Task: find the share of O replaced by S at which the density of ScBO3 (R-3c) reaches 3.123 g/cm³, within 0.040 g/cm³. Calculations with MACE-MPA-0 in MACE 0.3.16 answer this. Permitted settings for the runs are 0, 33.3, 66.7, 83.3 and 100 %. Intermediate values are not available.

A first calculation at 66.7 % yields 3.004 g/cm³. The value is below target. To find the direction, the next run is at 100 %: 2.619 g/cm³. The step moved away from the target, so 33.3 % is tried instead: 3.140 g/cm³. The result lies within the tolerance, and no further runs are needed. By interpolation, the setting for exactly 3.123 g/cm³ is about 37.5 %.